### A target change in volume per atom among yttrium-doped crystals that contain oxygen

Which of 11 yttrium-doped crystals that contain oxygen has a change in volume per atom of 2.997 %, within 0.200 %? We calculate the change in volume per atom for one candidate at a time, with PET-OMat-S in UPET.

Earlier calculations give the distance to the site's neighbours of each candidate. The table lists them.

```
candidate   crystal structure                                                            defect  mean distance to neighbours (Å)
La2TaNbO8                  P2                                         Y-doped, cell of 24 atoms                           2.4381
CaO                    I4/mmm  Y-doped, +3% biaxial strain in the (001) plane, cell of 32 atoms                           2.3558
Zr3GeO8                 I-42m                                         Y-doped, cell of 24 atoms                           2.3381
BaSrNb2O6               Fm-3m                                         Y-doped, cell of 40 atoms                           2.8522
Zr3HfO8                 P-4m2                                         Y-doped, cell of 48 atoms                           2.2381
ZrHfO4                   P2_1                                         Y-doped, cell of 24 atoms                           2.2837
LiNbO3                    R3c                                         Y-doped, cell of 40 atoms                           2.2409
La2SO2                  P-3m1                                         Y-doped, cell of 30 atoms                           2.3013
MgZnO2                     Cm                                         Y-doped, cell of 36 atoms                           2.1505
Ca2WMoO8                  I-4                                         Y-doped, cell of 24 atoms                           2.3922
MgZn3Cd2O6                 R3                                         Y-doped, cell of 24 atoms                           2.1771
```

Earlier data on yttrium-doped crystals that contain oxygen show a trend. Those with a larger distance to the site's neighbours mostly have a smaller change in volume per atom. We let this trend guide the search.

Y-doped BaSrNb2O6 goes first. It gives 0.201 %. The result lies below the target. The next candidate needs a smaller distance to the site's neighbours. We take Y-doped La2TaNbO8 (2.4381 Å) and get -2.566 %. The result for Y-doped La2TaNbO8 moves away from the target. This goes against the rule of thumb. So the distance to the site's neighbours is not all that counts. The search goes on. We need a higher value, so we move to a smaller distance to the site's neighbours. Y-doped MgZnO2 has 2.1505 Å and gives 3.183 %. This is the crystal we are looking for, so the search ends.